Which of 11 crystals of three elements has a band gap of 1.9 eV within 0.1 eV? To answer this, candidates were calculated one after another using revPBE+D3 as implemented in SIESTA.

The formation energy of each candidate, as known from earlier calculations, is listed in the table below.

```
candidate  structure  formation energy (eV/atom)
AlGaO3          C2/m                       -2.41
Sr2CaO3        P-3m1                       -2.95
HgCdSe2          R3m                       -0.40
GaIn2As3       I-4m2                       -0.30
MgHgI4        P2_1/m                       -1.01
Zn2CdTe3      C222_1                       -0.31
Hg3SeS2         Imm2                       -0.25
Na9SbP2         Immm                       -0.36
GaIn3As4       P-43m                       -0.29
Al4GeO8         C2/m                       -2.70
GaIn2Sb3       I-4m2                       -0.15
```

Previous results for crystals of three elements show a general tendency for the band gap to be smaller when the formation energy is higher, and candidates were chosen with this in mind.

We began with Al4GeO8, obtaining a band gap of 3.7 eV. This is too high, so a crystal with a higher formation energy was chosen next: MgHgI4, with a formation energy of -1.01 eV/atom. It gives 1.9 eV. This is the crystal sought, identified after two runs.